For MgCu2SiO4 (P-3m1), we search for the pressure that gives a density of 4.835 g/cm³ within 0.010 g/cm³. The runs use MACE-MPA-0 in MACE. Calculations are available only at 0, 2, 4 and 6 GPa.

The first run, at 2 GPa, gives 4.715 g/cm³.

The current result is too low. It is known that pressure raises the density. The search therefore moves to 4 GPa, which gives 4.779 g/cm³.

Drawing a straight line through the last two results points to about 5.8 GPa. At the nearest setting, 6 GPa, the result is 4.842 g/cm³.

This is within the tolerance of the target, so the search stops.